### Which of the crystals that contain arsenic has the required volume per atom

This search goes through 12 crystals that contain arsenic one at a time, calculating the volume per atom with r2SCAN+D3(BJ)-ATM in the unnamed plane-wave code, until one reaches 20.00 Å³ within 0.50 Å³. For all candidates the mean atomic mass is already available:

```
candidate      structure  mean atomic mass (u)
Nb2AsP              Imm2                  72.9
Al2In2As3P          Fmm2                  67.4
Ca3Ag3AsP2            P3                  64.5
Ga4SbAs2P           Amm2                  72.7
CaGaAsO           P6_3mc                  50.2
CaAlAsO           P6_3mc                  39.5
Hg2GeSnAs4           I-4                 111.5
Cd2GeSnAs4           I-4                  89.5
In6As5P             P3m1                  91.2
NbAsO4               P-1                  38.6
Nb2AsP                Pc                  72.9
AlGaB10As2N10         P1                  20.6
```

For crystals that contain arsenic, earlier results show that a higher mean atomic mass mostly goes with a larger volume per atom. The choice of candidate follows this.

1. The search starts with NbAsO4, giving 13.54 Å³.
2. The result is below the target, so we moved to Ga4SbAs2P, whose mean atomic mass is higher at 72.7 u. It gives 23.33 Å³.
3. A linear estimate from the last two points suggests a mean atomic mass near 61.1 u. The closest remaining candidate is Ca3Ag3AsP2, at 64.5 u, giving 20.06 Å³.

This is the crystal sought, so the search ends here.